At which pressure does GaInS2 (P-6m2) have a lattice parameter a of 3.707 Å, within 0.002 Å? To find out, we run PBE+D3(BJ) calculations in the unnamed plane-wave code at several settings. Calculations are available only at 0, 0.5, 1, 1.5 and 2 GPa, so the answer has to be chosen from among these settings.

The first run, at 0 GPa, gives 3.730 Å. As the value we have is too high, we use the fact that pressure usually shortens the lattice parameters to decide where to go next. This points to 0.5 GPa, for which the calculation gives 3.718 Å. The linear estimate from the last two runs is about 0.96 GPa, so the next run is at the nearest available setting, 1 GPa. It gives 3.706 Å. This meets the target of 3.707 Å within the tolerance, which ends the search.